At which strain along [1-100] under uniaxial stress does the transverse strain of FeSe (NiAs type) reach −0.5 %, within 0.1 %? I ran PBEsol calculations in GPAW to find out. For this check, the available settings are -1.5, -0.75, +0.75 and +1.5 %, so the answer has to come from one of those.

At −1.5 % the result is 0.5 %. The value so far is too high. Since a crystal that is stretched in one direction usually shrinks across it, the next run goes to −0.75 %, which gives 0.2 %. The last two runs, joined by a straight line, hit the target at roughly +1.00 %. +0.75 % is the nearest setting I can use, and it gives −0.2 %. A straight line through the last two runs reaches the target at about +1.87 %. The nearest available setting is +1.5 %, which gives −0.5 %. Good enough. The search ends here, after four runs in total.